Target: a minimum optical phonon frequency of 97 cm⁻¹, within 6 cm⁻¹. Candidates: 11 crystals that contain aluminium. Method: r2SCAN in VASP 6.6.1, one candidate per run.

Each candidate has a bulk modulus from earlier calculations. These are listed below.

| candidate | bulk modulus (GPa) |
|---|---|
| Al3Ni5 (Cmmm) | 187.05 |
| Al2Cu (I4/mcm) | 114.21 |
| Al3AsP2 (I-4m2) | 86.16 |
| AlBiO3 (R3c) | 139.61 |
| Cr2Al (I4/mmm) | 202.85 |
| AlIn3SbP3 (Amm2) | 64.28 |
| AlIn4Sb5 (I-4m2) | 46.00 |
| InAlN2 (Pmc2_1) | 173.10 |
| AlInAs2 (P-4m2) | 67.27 |
| AlB2PN2 (P3m1) | 217.89 |
| Al2InSb3 (Imm2) | 51.66 |

For crystals that contain aluminium, earlier results link a higher bulk modulus to a higher minimum optical phonon frequency in most cases. Candidates are chosen with this in mind.

1. The first candidate is AlBiO3. Its minimum optical phonon frequency comes out as 80 cm⁻¹.
2. Too low. A crystal with a higher bulk modulus is chosen, InAlN2 (173.10 GPa), and gives 99 cm⁻¹.

This matches 97 cm⁻¹ within the tolerance. The search ends here.